The density of crystals of space group I-4 that contain oxygen and a search for a target value

Which of 15 crystals of space group I-4 that contain oxygen has a density of 5.334 g/cm³, within 0.100 g/cm³? Calculations in VASP with PBEsol answer this, one candidate after another.

The following table gives one known value per candidate, the mean atomic mass.

| candidate | mean atomic mass (u) |
|---|---|
| Hf2SiGeO8 | 48.81 |
| TlAsO4 | 57.22 |
| Zr2GeSnO8 | 41.81 |
| SrCaHfTiO6 | 45.00 |
| ZrSi2GeO8 | 29.00 |
| SrCaHfIrO6 | 59.44 |
| MgCu4O5 | 35.85 |
| BaSrCaWO6 | 54.49 |
| ZrHfGeSnO8 | 49.09 |
| Al4AsP3O16 | 22.16 |
| HfTiSi2O8 | 34.21 |
| Gd2WSiO8 | 54.53 |
| BaSrHfSnO6 | 61.81 |
| MgCo4O5 | 34.00 |
| AgSiBO4 | 30.11 |

Earlier results for crystals of space group I-4 that contain oxygen show a pattern. Those with a higher mean atomic mass mostly have a higher density. This guides our choice among them.

1. SrCaHfIrO6 is the first candidate. It gives a density of 7.932 g/cm³.
2. Since the result is too high, the next candidate has a lower mean atomic mass. It is MgCu4O5, whose mean atomic mass is 35.85 u. The calculation gives 5.297 g/cm³.

This is within the tolerance of the target. This crystal is the one we were looking for.